Calculations at the PBEsol level in the unnamed code are used here to find at which biaxial strain in the (001) plane the density of Cu (fcc) equals 9.269 g/cm³, within 0.004 g/cm³. We can run the calculations at 0, +0.75, +1.5 and +2.25 %, and at no other settings.

A first run at 0 % comes out at 9.333 g/cm³. So far the result is too high. It is known that stretching a crystal usually lowers its density. Following this, the search moves to +0.75 % and obtains 9.304 g/cm³.

From the last two runs, a straight line puts the target at about +1.66 %. Closest to that is +1.5 %, with a result of 9.271 g/cm³. The search is complete after three runs, since the value meets the tolerance.